The candidates are 9 crystals that contain gallium, and the target is a band gap of 0.205 eV, within 0.040 eV. Calculations with r2SCAN in VASP 6.6.1 treat them one at a time. Earlier calculations provide the formation energy of all candidates, as summarized below.

| candidate | formation energy (eV/atom) |
|---|---|
| AlGaIn6S8 (Amm2) | -0.708 |
| AlGaInTe3 (C2/m) | -0.286 |
| YGaN2 (P-4m2) | -1.002 |
| Al4GaAsP4 (R3m) | -0.672 |
| Al3GaSb4 (Pmm2) | 0.090 |
| Ga7Sb4As3 (Cm) | -0.302 |
| GaIn5P6 (P3m1) | -0.368 |
| Ga4B2Sb3N3 (Cm) | 0.059 |
| Ga2In2Te3Se (Pmm2) | -0.322 |

Among crystals that contain gallium, a higher formation energy mostly goes with a smaller band gap, according to earlier results. The search uses this trend to pick the next candidate.

1. For AlGaIn6S8, the first candidate, the result is 0.966 eV.
2. The next candidate, AlGaInTe3, has a higher formation energy of -0.286 eV/atom, chosen because the last result was too high. Its result is 0.000 eV.
3. From a linear estimate, the target should correspond to a formation energy of about -0.376 eV/atom. Next is GaIn5P6, whose formation energy of -0.368 eV/atom is nearest to that, giving 0.834 eV.
4. The last two results, taken along a straight line, suggest a formation energy of roughly -0.306 eV/atom. Among the candidates left, Ga7Sb4As3 with -0.302 eV/atom is the closest match and gives 0.227 eV.

This is the crystal that matches 0.205 eV, found after four runs.